### Adjusting strain along [1-100] under uniaxial stress to reach a set volume per atom for KYS2 (R-3m)

At which strain along [1-100] under uniaxial stress does the volume per atom of KYS2 (R-3m) come to 26.29 Å³, within 0.04 Å³? This is determined by calculations with PBE in VASP. The search is confined to -1.5, 0, +1.5 and +3 %, since runs are possible at these settings only.

Run 1 at 0 %: 26.17 Å³.

The result so far is too low, and stretching a crystal usually gives it more volume. On that basis the search continues with +1.5 %, which returns 26.38 Å³. The target of 26.29 Å³ lies between the results for 0 % and +1.5 %, which are neighbouring settings, but neither result falls within tolerance. The closest is +1.5 %, at 26.38 Å³. Linear interpolation between the two reaches the target at about +0.9 %. The search ends without a matching setting.